We seek a crystal with a formation energy of -0.344 eV/atom, within 0.030 eV/atom, among 11 crystals that contain gallium. Each candidate is calculated in turn with PBEsol, using VASP 6.6.1.

The following table gives the known mean atomic mass of each candidate.

| candidate | mean atomic mass (u) |
|---|---|
| AlGa4InAs2P4 (Cm) | 57.9 |
| AlGa2InSb4 (P3m1) | 96.0 |
| AlGa3TlP5 (R3m) | 59.5 |
| V2GaNiN (P4/mmm) | 48.9 |
| GaCd3N (Pm-3m) | 84.2 |
| LiGaAg2 (Heusler) | 73.1 |
| Ga3InO6 (R32) | 42.0 |
| Al2GaIn3Sb3As3 (Pmm2) | 88.2 |
| Ga6AsN5 (P31m) | 46.9 |
| Al3GaPN3 (Pm) | 28.0 |
| Sc2GaAsN4 (Pm) | 36.3 |

Among crystals that contain gallium, the mean atomic mass and the formation energy mostly rise together, according to earlier results. The search uses this relation.

For the first candidate, Sc2GaAsN4, the formation energy is -0.890 eV/atom. The result is below the target. Moving to a higher mean atomic mass leads to AlGa3TlP5, whose mean atomic mass is 59.5 u. The calculation gives -0.280 eV/atom. Drawing a straight line through the two latest results gives a mean atomic mass of roughly 57.1 u. Among those left, AlGa4InAs2P4 lies nearest, at 57.9 u. It yields -0.353 eV/atom. This crystal meets the target of -0.344 eV/atom within the tolerance. Three runs were needed in total.